The task is to find, among 10 crystals that contain oxygen, one with an effective electron mass of 1.192 mₑ, within 0.040 mₑ. Candidates are calculated one by one with BLYP in SIESTA. Before these calculations, the structures were relaxed with r2SCAN. Earlier calculations give the minimum direct gap of each candidate:

```json
[
  {"candidate": "SnSiO4", "structure": "P-3m1", "minimum direct gap (eV)": 1.611},
  {"candidate": "Ca2HfO4", "structure": "Pbam", "minimum direct gap (eV)": 3.928},
  {"candidate": "Zr2SiGeO8", "structure": "Cm", "minimum direct gap (eV)": 3.587},
  {"candidate": "HfPbO3", "structure": "cubic perovskite", "minimum direct gap (eV)": 2.579},
  {"candidate": "Zr2TiGeO8", "structure": "Cm", "minimum direct gap (eV)": 3.531},
  {"candidate": "TiSiO4", "structure": "P-3m1", "minimum direct gap (eV)": 3.264},
  {"candidate": "ZrHfSi2O8", "structure": "Imm2", "minimum direct gap (eV)": 3.026},
  {"candidate": "ScGe3H3O6", "structure": "R3m", "minimum direct gap (eV)": 2.377},
  {"candidate": "MgZnCdO3", "structure": "P2_1/m", "minimum direct gap (eV)": 1.337},
  {"candidate": "SiCO4", "structure": "P-3m1", "minimum direct gap (eV)": 1.877}
]
```

For crystals that contain oxygen, a larger minimum direct gap mostly goes with a larger effective electron mass. We use this to pick the next candidate.

1. For SiCO4, the first candidate, the calculation gives 0.456 mₑ.
2. Since the result is too low, the next candidate has a larger minimum direct gap. This is TiSiO4, with 3.264 eV. Its result: 1.215 mₑ.

This is the crystal that was sought.